**Screening crystals that contain silicon for a given formation energy**

The aim is to find which of 13 crystals that contain silicon has a formation energy of -2.48 eV/atom, within 0.10 eV/atom. The formation energy is calculated for one candidate at a time with PBE+U in VASP.

The following table gives the known mean atomic mass of every candidate.

| candidate | mean atomic mass (u) |
|---|---|
| Na2CoSi2O6 (Fdd2) | 23.4 |
| GdPt2Si2 (P4/nmm) | 120.7 |
| GdNi4Si2 (P4_2/mnm) | 64.0 |
| Sr2CoSi2O7 (P-42_1m) | 33.5 |
| La3Fe5SiO14 (P3) | 41.2 |
| LiCrSiO4 (Pnma) | 21.6 |
| Li5NiSi2O8 (C2) | 17.3 |
| Ba3CoSi2O8 (P-3m1) | 46.8 |
| Cr2CdSi2O8 (P-3c1) | 30.8 |
| NaVSiO4 (Cmcm) | 23.7 |
| Gd2Si3N4O3 (P-42_1m) | 41.9 |
| GdCoNi8Si2 (I4_1/amd) | 61.8 |
| EuCo4Ni6Si2 (P4/nmm) | 61.2 |

Earlier results for crystals that contain silicon show that those with a higher mean atomic mass mostly have a higher formation energy. This was used to guide the choice.

The first candidate is GdPt2Si2, with a formation energy of -1.07 eV/atom. The result is too high, so a crystal with a lower mean atomic mass is chosen next: GdCoNi8Si2, with 61.8 u. It gives -0.44 eV/atom. For GdCoNi8Si2, the result moved away from the target despite the rule of thumb. This indicates that mean atomic mass alone is not decisive. Since the value is too high, the next candidate should have a lower mean atomic mass. Li5NiSi2O8 (17.3 u) is chosen and gives -2.51 eV/atom. With this result the search is complete: this crystal is the one required.